For PdPt3Si2Ge2 (Pm), the question is which strain along [100] under uniaxial stress yields a uniaxial stress of -1.374 GPa within 0.300 GPa. Calculations with r2SCAN, carried out in VASP, provide the answer. No settings other than -1.6, -0.8, +0.8 and +1.6 % were considered in the runs.

We begin at -1.6 %, where the calculation yields -2.850 GPa. The current value is too low, and the physics offers a clear guide here: more stretching needs more tensile stress. Following this, the search turns to -0.8 %, where the value is -1.369 GPa. With the result now inside the tolerance, the search ends. It required two runs in all. An interpolation between the runs places the exact value of -1.374 GPa near -0.803 %.